Using r2SCAN+rVV10 in the unnamed code, I searched 12 crystals that contain sodium for a band gap of 2.26 eV, within 0.20 eV, one calculation at a time. Before choosing, it helps to look at the formation energy of the candidates, which earlier calculations have already supplied. The table below gathers them.

| candidate | structure | formation energy (eV/atom) |
|---|---|---|
| NaAuSe | P4/nmm | -0.519 |
| Na9Sn4 | Cmcm | -0.245 |
| K2Na2I2O | I4/mmm | -1.544 |
| NaCuSe | P4/nmm | -0.710 |
| Na2MoO4 | spinel | -2.260 |
| NaBiO3 | R-3 | -1.323 |
| NaMgF3 | cubic perovskite | -3.493 |
| Na2WO4 | spinel | -2.356 |
| KNaTaNbO6 | R3 | -2.863 |
| NaCNO | Cm | -1.039 |
| K3NaTe2O8 | P-3m1 | -1.550 |
| NaAgSe | P4/nmm | -0.731 |

To pick the next candidate, I leaned on a pattern seen in earlier results for crystals that contain sodium: where the formation energy is higher, the band gap is mostly smaller. I began with NaCNO and got 5.08 eV. The result is above the target, so I picked Na9Sn4, whose formation energy is higher at -0.245 eV/atom. It gives 0.00 eV. A linear estimate points to a formation energy of roughly -0.598 eV/atom. Among the remaining crystals, NaAuSe is closest at -0.519 eV/atom, and its result is 0.00 eV. That is too low, so next comes a crystal with a lower formation energy: NaAgSe, with -0.731 eV/atom. It gives 0.52 eV. The window I ended up with runs from -1.039 eV/atom to -0.731 eV/atom. That is where the formation energy of the crystal I wanted ought to fall, given the rule I followed and the numbers from four runs. But none of the candidates I had yet to try has a formation energy inside it. The closest was NaAgSe, at 0.52 eV.